# Tuning the mean nearest-neighbour distance of TaAl2Ni (I-4m2) by strain along [001] under uniaxial stress

Find the strain along [001] under uniaxial stress at which TaAl2Ni (I-4m2) has a mean nearest-neighbour distance of 2.6827 Å, within 0.0020 Å. The runs use optB86b-vdW in VASP. The available settings are limited to -4.5, -3, -1.5 and 0 %.

We begin at -3 % and obtain 2.7099 Å. One run above the target fixes no direction, so a second is made at 0 %, giving 2.6816 Å. This matches 2.6827 Å within the tolerance, which ends the search.